In this example, the question is which of 8 crystals that contain silver has a melting point of 1117 K, within 20 K. We calculate the melting point for one candidate at a time, using r2SCAN in VASP 6.6.1. Melting was simulated with a machine-learned potential, and the result corrected to r2SCAN.

Earlier calculations give the shear modulus of each candidate, listed in the table below.

| candidate | shear modulus (GPa) |
|---|---|
| AgBr (rock salt) | 10.01 |
| AlAgTe2 (I-42d) | 17.79 |
| InAgSe2 (I-42d) | 13.61 |
| InAgS2 (I-42d) | 14.97 |
| AgInTe2 (I-42d) | 14.34 |
| AlAgS2 (I-42d) | 20.51 |
| GaAgSe2 (I-42d) | 17.59 |
| AgGaS2 (I-42d) | 20.32 |

Here a trend helps: among crystals that contain silver, a higher shear modulus mostly goes with a higher melting point, according to earlier results. This guides which candidate to try next. The first candidate is AgBr, and its melting point comes out as 435 K. This is too low, so a crystal with a higher shear modulus is taken next: GaAgSe2, with 17.59 GPa. It gives 1112 K. This is the crystal we were looking for, so the search is finished.